Search among 12 crystals of space group Cmm2 for a formation energy of -0.87 eV/atom, within 0.09 eV/atom. Each formation energy is calculated separately, with PBEsol in GPAW 26.7.0. For each candidate the mean atomic mass is available in advance:

| candidate | mean atomic mass (u) |
|---|---|
| HfTi2NbO8 | 41.26 |
| Ge2Sn3C3 | 67.18 |
| SiGeSn2Se8 | 80.83 |
| Zn2Hg3Pb3Se8 | 124.12 |
| HfSiSn2O8 | 47.67 |
| Pd5Pt3 | 139.67 |
| Li2VSeS | 35.17 |
| TaCu3As2I2 | 96.90 |
| Al3GaSb2As2 | 68.00 |
| Al5Ni3Cu4 | 47.10 |
| TaFeO4 | 50.13 |
| TaW2Mo | 161.15 |

In crystals of space group Cmm2, the formation energy is mostly higher where the mean atomic mass is higher. Earlier results show this, and we use it to choose.

1. Start with Al3GaSb2As2. Result: -0.23 eV/atom.
2. Since the result is too high, the next candidate has a lower mean atomic mass. This is Al5Ni3Cu4, with 47.10 u. Its result: -0.09 eV/atom.
3. With Al5Ni3Cu4 the result got worse, not better. So the mean atomic mass is not the whole story. The search continues. Since the result is too high, the next candidate has a lower mean atomic mass. This is Li2VSeS, with 35.17 u. Its result: -0.81 eV/atom.

This is the crystal that was sought.